We searched for the share of Si replaced by P that brings the lattice parameter a of Si3Sn (P2/m) to 5.7106 Å within 0.0100 Å, using PBEsol in CP2K. The possible settings are 0, 4.17, 8.33 and 16.67 %, and no others.

Starting at 0 %, we obtain 5.7470 Å. Since the first run was already at an end of the range and came out too high, all remaining settings lie on one side. 8.33 % is next and gives 5.6493 Å. A linear estimate from the last two runs puts the target at about 3.1 %, so we run the closest setting, 4.17 %, and get 5.7108 Å. That is within tolerance, so no further run is needed. The search took three runs.